Our aim was to identify, among 13 crystals of space group Amm2 that contain boron, a crystal with a density of 11.4 g/cm³ to within 0.3 g/cm³. Each candidate's density was calculated in turn with PBE in VASP.

The following table lists the candidates together with their mean atomic mass, known in advance.

```
candidate  mean atomic mass (u)
Al3B2Sb                   37.39
Zr2BN3                    39.21
Ga3BAs4                   64.96
AlB3P4                    22.91
HfB2                      66.70
BeB2P3                    20.59
Al3WB2                    47.73
ZrB4C                     24.41
BF                        14.90
Zr2TiB2                   50.39
HfB5C2                    32.07
TmAuB3                    79.67
Al3BAs4                   48.93
```

Earlier results for crystals of space group Amm2 that contain boron show that those with a higher mean atomic mass mostly also have a higher density, and this was used to guide the choice of candidates.

The first candidate was Ga3BAs4, whose density came out as 5.1 g/cm³. This is too low, so we turned next to a crystal with a higher mean atomic mass, namely TmAuB3, whose mean atomic mass is 79.67 u. It gave 11.2 g/cm³. This is the crystal that was sought, so the search ended here after two runs.